Mean nearest-neighbour distance of Al (fcc) as a function of shear strain between [001] and [110]: locating a target value

Using the unnamed code with PBEsol, a series of runs is made to locate the shear strain between [001] and [110] at which the mean nearest-neighbour distance of Al (fcc) matches 2.829 Å to within 0.002 Å. It should be borne in mind that the workflow permits runs at 0, +1.12, +2.25 and +3.38 % alone.

The search begins at 0 %, where the value is 2.839 Å. Next is +1.12 %, which gives 2.828 Å. It was chosen because the first run, at an extreme of the range, gave a value above the target, so only one side of the range was left to search. The result is within tolerance, which concludes the search.